The goal is a band gap of 0.8 eV for Zn2AlAgS4 (I-42m), within 0.1 eV. We vary the share of S replaced by O and calculate each setting with LDA in CP2K. The workflow accepts only 0, 25, 75 and 100 % as settings, so the answer has to come from this list.

Our first run uses 0 % and returns 1.8 eV. We begin at the edge of the range and get a value that is too high. This leaves one direction open, so we continue with 25 % and obtain 1.0 eV. We keep going the same way and try 100 %, which gives 0.2 eV. The target lies between the results at 25 % and 100 %, so we try 75 %, which lies between them. It gives 0.4 eV. Between 25 % and 75 % there is no further setting to try, and neither result falls within the tolerance of the target. The best we have is 25 %, which gives 1.0 eV. Interpolating linearly, 0.8 eV would lie at about 42 %.